Calculations with PBE in GPAW are used to determine the biaxial strain in its plane at which the band gap of SiGe2P3 (single layer) equals 1.482 eV, within a tolerance of 0.040 eV. Runs are available at 0, +1.5, +3 and +4.5 % and at no other settings.

The first run, at +3 %, gives 1.366 eV. The result falls short of the target. With only one run, the direction is not yet known, so +1.5 % is tried next, giving 1.560 eV. Since +1.5 % and +3 % are neighbouring settings whose results bracket the target of 1.482 eV, and neither result is within the tolerance, no available setting satisfies the condition. The nearest result is 1.560 eV, obtained with +1.5 %. By linear interpolation the target corresponds to about +2.1 %.